## Locating the biaxial strain in the (0001) plane at which ScAl3O6 (R3) attains a given mean nearest-neighbour distance

The aim was to find the biaxial strain in the (0001) plane for which ScAl3O6 (R3) has a mean nearest-neighbour distance of 1.868 Å, to a tolerance of 0.001 Å. Calculations were carried out with LDA in SIESTA. Runs are available at -1.5, -1, -0.5 and 0 % and at no other settings.

An initial calculation at 0 % returned 1.872 Å. The next setting, -1 %, was selected on physical grounds: the value so far was too high, and stretching a crystal usually moves its atoms apart. This run gave 1.862 Å. The last two results, joined by a straight line, point to about -0.40 %. A calculation at the nearest available setting, -0.5 %, gave 1.868 Å. The result is within the tolerance, and no further runs were needed. In total the search took three runs.